## ZrSeS (single layer): finding the share of Se replaced by Te that gives the wanted lattice parameter a

At which share of Se replaced by Te does the lattice parameter a of ZrSeS (single layer) reach 3.775 Å, within 0.004 Å? I answered this with PET-OMat-S calculations in UPET. Runs are possible at 0, 37.5, 62.5 and 75 % and at no other settings.

I started at 75 %, which gives 3.820 Å. The next run uses 37.5 % and gives 3.778 Å. I chose it because the first run, made at the extreme setting, gave a result that was too high, so only settings on one side were left. The target of 3.775 Å is met within the tolerance, and the search stops.